## Search over biaxial strain in the (001) plane for a target band gap in Sr2ZrO4 (I4/mmm)

For Sr2ZrO4 (I4/mmm), the biaxial strain in the (001) plane is adjusted until the band gap comes to 3.903 eV, within 0.030 eV. The band gap is calculated with r2SCAN in VASP 6.6.1. Runs are available only at -4.5, -3, -1.5 and 0 %.

The first setting is -4.5 %. It gives 4.261 eV. The starting setting was the most extreme one available. Its value exceeded the target. Settings on the far side do not exist, so the search moved the other way. With -3 %, the value is 4.081 eV. A straight line through the last two runs reaches the target at about -1.5 %. The nearest available setting is -1.5 %. It gives 3.911 eV. This is within the tolerance of the target, so the search stops.